Question: what pressure gives GeSb2S4 (I-4m2) a volume per atom of 23.63 Å³, within 0.04 Å³? Runs at several settings with PBE in CP2K answer it. Only the following settings can be run: 0, 0.5, 1, 1.5 and 2 GPa.

Run 1 is at 0 GPa. It gives 23.95 Å³.
Current value: too high. Because pressure lowers the volume per atom, the search moves toward 1 GPa. Result: 23.54 Å³.
With the target between the values at 0 GPa and 1 GPa, the next calculation is at 0.5 GPa. It gives 23.74 Å³.
No available setting meets the tolerance. The target 23.63 Å³ falls between the results of the neighbouring settings 0.5 GPa and 1 GPa. Of these, 1 GPa comes closest, at 23.54 Å³. Drawing a straight line between the two results, the target would be reached at about 0.77 GPa.